We seek the pressure for which the lattice parameter a of MgZnO2 (P-6m2) equals 3.469 Å within 0.002 Å. The calculations are done with PBEsol using VASP. Calculations could be carried out at 0, 1.5, 3 and 4.5 GPa and at no other settings.

At 4.5 GPa, the calculation yields 3.442 Å. The result so far is too low. It is known that pressure usually shortens the lattice parameters. The next run therefore uses 1.5 GPa. It gives 3.464 Å. The target has not yet been reached in this direction. We go on to 0 GPa. The result is 3.475 Å. No setting meets the target of 3.469 Å. The neighbouring settings 0 GPa and 1.5 GPa give results on either side of it, but neither lies within the tolerance. The closer of the two is 1.5 GPa, with 3.464 Å. A straight line between the two results reaches the target at about 0.8 GPa.